We require a crystal, from 13 crystals of space group I4/mmm, whose formation energy is -0.92 eV/atom (tolerance 0.05 eV/atom). Each candidate is calculated in turn with VASP 6.6.1 at the LDA level.

The table below lists the mean nearest-neighbour distance of every candidate, as obtained in earlier calculations.

```json
[
  {"candidate": "Bi2TeO2", "mean nearest-neighbour distance (Å)": 2.532},
  {"candidate": "Ga2SeO2", "mean nearest-neighbour distance (Å)": 2.182},
  {"candidate": "NiAuSn", "mean nearest-neighbour distance (Å)": 2.639},
  {"candidate": "Ge5SeS4", "mean nearest-neighbour distance (Å)": 2.624},
  {"candidate": "Sc3In2N5", "mean nearest-neighbour distance (Å)": 2.219},
  {"candidate": "GaRu3", "mean nearest-neighbour distance (Å)": 2.603},
  {"candidate": "VAl3", "mean nearest-neighbour distance (Å)": 2.623},
  {"candidate": "Bi2SeO2", "mean nearest-neighbour distance (Å)": 2.487},
  {"candidate": "Na2Ta2S5O", "mean nearest-neighbour distance (Å)": 2.420},
  {"candidate": "ZrTi4N5", "mean nearest-neighbour distance (Å)": 2.068},
  {"candidate": "CsZn2Al2", "mean nearest-neighbour distance (Å)": 2.813},
  {"candidate": "LaRh2Ge2", "mean nearest-neighbour distance (Å)": 2.593},
  {"candidate": "Bi2SO2", "mean nearest-neighbour distance (Å)": 2.462}
]
```

Among crystals of space group I4/mmm, a larger mean nearest-neighbour distance has generally gone with a higher formation energy in earlier results, and the search is steered accordingly.

1. Starting with Bi2SeO2, the formation energy comes out at -1.22 eV/atom.
2. Next comes GaRu3, chosen for its larger mean nearest-neighbour distance of 2.603 Å because the last result was too low, and it yields 0.01 eV/atom.
3. The last two results, joined by a straight line, point to a mean nearest-neighbour distance of about 2.515 Å. Bi2TeO2, with 2.532 Å, is the closest remaining candidate and gives -1.14 eV/atom.
4. The straight line through the two latest results meets the target at a mean nearest-neighbour distance of about 2.546 Å. Among the remaining crystals LaRh2Ge2, with 2.593 Å, is closest, and its result is -0.93 eV/atom.

This is the crystal sought, and the search ends after four runs.